The share of C replaced by P that gives ZrTiC2 (R-3m) a chosen lattice parameter a

The target is a lattice parameter a of 3.277 Å for ZrTiC2 (R-3m), within 0.003 Å. The setting to vary is share of C replaced by P. Each run uses PET-OMat-S in UPET 0.3.1. The settings at which a calculation may be performed are restricted to 0, 7.14, 12.5 and 25 %.

The first run is at 25 %. It gives 3.284 Å. An end setting was tried first, and the value was too high. The remaining settings all lie on one side of it. Next comes 7.14 %, which gives 3.250 Å.

Between 7.14 % and 25 % the value crosses the target. A run at 12.5 % is made inside that range. It yields 3.277 Å. The result 3.277 Å at 12.5 % is close enough to 3.277 Å. It took three runs to get there.